### Finding the biaxial strain in the (110) plane at which Li2O (antifluorite) reaches a target volume per atom

We look for the biaxial strain in the (110) plane that brings the volume per atom of Li2O (antifluorite) to 8.20 Å³ (tolerance 0.02 Å³), using PBEsol in the unnamed plane-wave code. Runs are possible only at 0, +0.8, +1.6 and +2.4 %.

We start at +2.4 % and get 8.31 Å³. The value so far is too high. Since stretching a crystal usually gives it more volume, the next run uses +0.8 %. It gives 8.11 Å³. A straight line through the last two runs reaches the target near +1.52 %. The nearest available setting is +1.6 %, which gives 8.21 Å³. At +1.6 %, with 8.21 Å³, the target of 8.20 Å³ is met. The search takes three runs.

Here are the runs, listed in the order in which they were carried out.

| strain (%) | volume per atom (Å³) |
|---|---|
| 2.4 | 8.31 |
| 0.8 | 8.11 |
| 1.6 | 8.21 |